# A screen of crystals of four elements by effective hole mass

Which of 10 crystals of four elements has an effective hole mass of 0.340 mₑ, within 0.050 mₑ? The effective hole mass is calculated for one candidate at a time. The calculations use r2SCAN in the unnamed code. The crystal structures were relaxed beforehand with PBEsol.

The table below shows the minimum direct gap for each candidate. These values come from earlier calculations.

| candidate | minimum direct gap (eV) |
|---|---|
| Ba2SnPbO6 (I4/m) | 0.84 |
| Al2Ga4AsP5 (Pmm2) | 1.87 |
| Sc3Al2InN6 (C2/m) | 1.25 |
| Si2GeSnO8 (Imm2) | 3.41 |
| BaCaTi2O6 (Pm) | 2.74 |
| AlIn2SbP2 (Imm2) | 0.76 |
| Zr2Hf2SnO10 (R-3m) | 3.79 |
| Ge4Sn2Te3Se3 (Cm) | 0.38 |
| SrSc2SnO6 (R32) | 1.96 |
| SrZnTeO (Cmcm) | 0.95 |

Earlier results cover crystals of four elements. In them, the effective hole mass is mostly larger where the minimum direct gap is larger. This helps decide which candidate to try.

The first calculation is for Si2GeSnO8. It gives an effective hole mass of 1.359 mₑ. The result is above the target. A crystal with a smaller minimum direct gap is needed. Sc3Al2InN6 has a minimum direct gap of 1.25 eV, and it gives 0.362 mₑ. This is the crystal we were looking for.